## A search of films with (110) faces for a specified electron affinity

We screen 11 films with (110) faces for an electron affinity of 4.678 eV, allowing 0.100 eV, with sequential PBE+D4 calculations in CP2K 2026.2. A preceding relaxation with PBE provides the crystal structures used here.

For each candidate, the band gap is known from earlier calculations, as the following table shows.

| candidate | crystal structure | film | band gap (eV) |
|---|---|---|---|
| AlAs(110) | zinc blende | 10.1 Å | 0.819 |
| NaC(110) | I4_1/acd | 9.6 Å | 3.424 |
| InAs(110) | zinc blende | 8.7 Å | 0.809 |
| AlN(110) | rock salt | 12.9 Å | 1.205 |
| ZnO(110) | zinc blende | 9.8 Å | 1.165 |
| InN(110) | zinc blende | 7.1 Å | 0.614 |
| BaSrCl2F2(110) | Imma | 8.6 Å | 5.155 |
| InCuSe2(110) | I-42d | 4.2 Å | 1.189 |
| ZnHgO2(110) | Cmmm | 6.1 Å | 0.185 |
| AlHO2(110) | Pnma | 6.9 Å | 3.138 |
| BaO(110) | rock salt | 11.9 Å | 1.615 |

The choice of candidates follows a trend seen in earlier results for films with (110) faces. In these, a larger band gap usually comes with a smaller electron affinity. AlHO2(110) comes first, with a calculated electron affinity of 2.765 eV. To bring the value up, we move to AlN(110), which has a smaller band gap (1.205 eV). Its result is 3.470 eV. Since the result is too low, the next candidate has a smaller band gap. InN(110) (0.614 eV) gives 4.658 eV. This makes it the crystal sought, and the search stops here.